A target maximum zone-centre phonon frequency without LO shift of 790 cm⁻¹ for HfB2 (P6/mmm), within 4 cm⁻¹, is approached by varying the biaxial strain in the (0001) plane, with each run computed using PBEsol in VASP 6.6.1. Calculations were restricted to 0, +0.8, +1.6 and +2.4 %.

An initial run at 0 % yields 823 cm⁻¹. The value from the first run at an extreme setting was found to be too high, which left settings on one side only. +0.8 % was taken next and gave 792 cm⁻¹. The result falls within the tolerance, and the search was terminated at this point.